For NbSi2C3 (P3m1), the biaxial strain in the (11-20) plane was varied to bring the density to 4.58 g/cm³, within 0.01 g/cm³. Each run was a PBE calculation in CP2K. We were able to run the calculations at -3.6, -2.4, -1.2 and 0 % and at no other settings.

A first run was made at -2.4 %. It gave 4.51 g/cm³. At this point the value was too low. From physics, stretching a crystal usually lowers its density. Following this, -3.6 % was run next and gave 4.58 g/cm³. Since this lay within the tolerance, no further runs were needed, and two runs had been made in total.